Screening crystals that contain hafnium for a given formation energy

The formation energy of 12 crystals that contain hafnium is calculated one candidate after another with PBE in SIESTA, until one is within 0.1000 eV/atom of −2.8158 eV/atom.

The table below lists the volume per atom of each candidate, taken from earlier calculations.

| candidate | volume per atom (Å³) |
|---|---|
| HfTaSi4 (F222) | 15.39 |
| Y4HfTi2SnO14 (C2/m) | 12.65 |
| HfSnPbC (P3m1) | 22.28 |
| HfMnO3 (R3c) | 12.27 |
| Hf2Au (I4/mmm) | 20.43 |
| HfCoNiSi2 (F222) | 13.57 |
| HfGeO4 (I-4m2) | 12.92 |
| HfSiO4 (Cmmm) | 10.43 |
| HfSiO4 (I4_1/amd) | 11.05 |
| Ba2HfNbO6 (P4/mmm) | 14.49 |
| ZrHfRe2W2 (Imm2) | 18.07 |
| SrHfO3 (Imma) | 14.03 |

Among crystals that contain hafnium, a larger volume per atom has mostly gone together with a higher formation energy in earlier results, and the choice was made accordingly.

1. The search begins with HfCoNiSi2, which gives −0.7304 eV/atom.
2. Because the result is too high, HfSiO4 (Cmmm) is calculated next, as its volume per atom of 10.43 Å³ is smaller. It gives −2.8855 eV/atom.

Since the result agrees with −2.8158 eV/atom, this crystal is the one that was looked for.